This memo describes a search for the biaxial strain in the (001) plane at which Zn2Cd2TeSe3 (Cm) has a band gap of 0.98 eV, with a tolerance of 0.01 eV. The calculations use HSE06@PBE in GPAW 26.7.0. Prior to these calculations, all structures were relaxed with r2SCAN. Only the following settings can be evaluated: -4.5, -3, -1.5 and 0 %.

The search begins at 0 %, which gives 1.10 eV. The first run used the setting at one end of the available range, and its result was too high. Only settings on one side therefore remain, and the next run uses -3 %. It gives 0.98 eV. This meets the tolerance, and the search is complete after two runs.